Task: find the strain along [010] under uniaxial stress at which Ti2VMoN2 (Imm2) has a volume per atom of 11.792 Å³, give or take 0.006 Å³. Each run uses PBEsol in VASP. Calculations can be run at -1, 0, +1 and +2 %, and at no other setting.

We start at 0 %. The result is 11.695 Å³. The current value is too low. It is known that stretching a crystal usually gives it more volume. This points towards +1 %, which gives 11.739 Å³. A linear estimate from the last two points puts the target near +2.2 %. We run at +2 %, the closest setting on offer, and get 11.788 Å³. That lies within the tolerance. The search is complete after three runs.